The aim was to find the strain along [0001] under uniaxial stress at which Y2InN3 (P-3m1) has a volume per atom of 13.311 Å³, to within 0.010 Å³, using LDA calculations in Quantum ESPRESSO. The available runs are restricted to -2, -1, 0, +1 and +2 %, and intermediate settings were not computed.

The search began at +1 %, where the value is 13.463 Å³. The value so far is too high, and since stretching a crystal usually gives it more volume, the next run moved to -1 %, which gave 13.314 Å³. The target, 13.311 Å³, is thus reached within the tolerance after two runs, and the search ends.